# Searching crystals that contain yttrium for a target band gap

Which of 17 crystals that contain yttrium has a band gap of 1.3 eV, within 0.2 eV? We calculate the band gap for one candidate at a time, with PBEsol in FLEUR. PBE provides the relaxed structures. The calculations here start from them.

For all candidates the mean atomic mass is known in advance. Here it is:

```
candidate,structure,mean atomic mass (u)
YO,rock salt,52.45
Y2Zr2O7,Fd-3m,42.93
YTaN2F2,P-4m2,55.98
Y5GaN6,Cm,49.86
YScAl2O6,P-3m1,28.38
YAl2N3,Immm,30.82
Y3Sc3GaN7,R3m,40.67
YNb,CsCl type,90.91
YZn,CsCl type,77.14
Y3TiN4,Pm-3m,46.33
YTlO3,R32,68.26
Y2InN3,P-3m1,55.78
YAl3O6,R3,26.58
YSc2InN4,R3m,43.71
YInN2,P4/mmm,57.94
YSc4Al2N7,C2/m,30.05
LaYAl2O6,R32,37.78
```

The choice follows a trend from earlier results for crystals that contain yttrium: a higher mean atomic mass mostly comes with a smaller band gap. We start with YAl3O6. The result is 4.8 eV. We need a lower value, so we move to a higher mean atomic mass. YTlO3 has 68.26 u and gives 1.0 eV. A straight line through the two latest results points to a mean atomic mass near 64.97 u. The remaining candidate closest to this is YInN2 (57.94 u). The calculation yields 0.0 eV. Here the guide does not hold. YInN2 moves away from the target, so the mean atomic mass is not the whole story. We go on. We need a higher value, so we move to a lower mean atomic mass. YSc2InN4 has 43.71 u and gives 0.7 eV. We draw a straight line through the last two points. It predicts the target near a mean atomic mass of 31.51 u. The closest remaining candidate is YAl2N3 (30.82 u). Its result is 1.3 eV. So this crystal is the one we want. The search ends.